Among 9 crystals of space group Imm2, one with a band gap within 0.20 eV of 4.11 eV is sought. Calculations are performed with PW91 in SIESTA for a single candidate at a time. All structures were first relaxed using PBE, and the present calculations were performed on these relaxed structures.

The mean atomic mass of each candidate is already known and is listed below.

| candidate | mean atomic mass (u) |
|---|---|
| Ru3Os | 123.4 |
| Zn2SnO3 | 49.6 |
| Zn2CdO3 | 48.5 |
| CaHfAl2O6 | 36.9 |
| SrHfAl2O6 | 41.6 |
| CuAuSn2 | 124.5 |
| BaHfAl2O6 | 46.6 |
| HfAl2PbO6 | 53.6 |
| BaSrZr2O6 | 50.3 |

The choice of candidates is guided by earlier results for crystals of space group Imm2, in which a higher mean atomic mass mostly accompanies a smaller band gap.

The first calculation, for BaSrZr2O6, gives 3.38 eV. This is too low, so a crystal with a lower mean atomic mass is taken next. The choice is CaHfAl2O6, with a mean atomic mass of 36.9 u, and it gives 4.15 eV. Accordingly, this is the crystal sought, and the search is concluded.